## Search over strain along [010] under uniaxial stress for the density of FeNi (C2/m)

FeNi (C2/m), density. Want 8.50 g/cm³, within 0.01 g/cm³. Will scan strain along [010] under uniaxial stress. PBE calculations in the unnamed code. Settings are limited to -3, -1.5, 0, +1.5 and +3 %. Other values cannot be run.

At 0 % the value is 8.37 g/cm³. So far the value is too low. We know that stretching a crystal usually lowers its density. That points to -1.5 %, which gives 8.43 g/cm³. By a straight line through the last two points, the target lies at about -3.2 %. The run at -3 %, the closest setting available, gives 8.50 g/cm³. This meets the target of 8.50 g/cm³. Done after three runs.